### Tuning the density of AlCoAg (I4mm) through the biaxial strain in the (001) plane

In this section I look for the biaxial strain in the (001) plane that brings the density of AlCoAg (I4mm) to 7.978 g/cm³, within 0.010 g/cm³, with calculations done in the unnamed plane-wave code at the PBEsol level. Only the settings 0, +1.5, +3 and +4.5 % were available for the runs.

At 0 %, the first calculation gives 8.007 g/cm³.

Physics gives a clear hint here: stretching a crystal usually lowers its density. With the value too high, the next setting to try was +1.5 %, and it produced 7.934 g/cm³. Neither 0 % nor +1.5 % meets the tolerance, although the target of 7.978 g/cm³ lies between their results and the two settings are neighbours. The closest result is 8.007 g/cm³, from 0 %. Drawing a straight line between both results gives about +0.6 % for the target.